### Target elastic constant C11 among crystals that contain phosphorus

This section searches 16 crystals that contain phosphorus for an elastic constant C11 of 67.12 GPa ± 2.00 GPa. Calculations use GFN1-xTB in tblite 0.8.0, one candidate at a time.

For each candidate, the volume per atom from earlier calculations is listed below.

| candidate | structure | volume per atom (Å³) |
|---|---|---|
| Ga3As2P | I-4m2 | 23.47 |
| In4BiAsP2 | R3m | 30.21 |
| AlIn4P5 | I-4m2 | 25.38 |
| Al2GaIn4P7 | R3m | 24.29 |
| InP | R-3m | 27.67 |
| Ga4SbAs2P | P-42m | 24.81 |
| AlP | R-3m | 22.79 |
| Al5AsP4 | I-4m2 | 21.48 |
| AlInP2 | P-4m2 | 23.75 |
| GaIn2AsP2 | P3m1 | 25.08 |
| Ga3InAsP3 | P3m1 | 23.38 |
| AlIn6As3P4 | R3m | 26.19 |
| Al3In4P7 | R3m | 24.19 |
| Al3AsP2 | I-4m2 | 21.46 |
| Al4GaP5 | R3m | 21.62 |
| B4SbP3 | P-43m | 13.06 |

Among crystals that contain phosphorus, a larger volume per atom has mostly gone with a lower elastic constant C11 in earlier results, and the search uses this. The search starts with AlInP2, which gives 116.11 GPa. The value is too high. InP, whose volume per atom is larger at 27.67 Å³, is calculated next and gives 66.71 GPa. This crystal is the one that was looked for.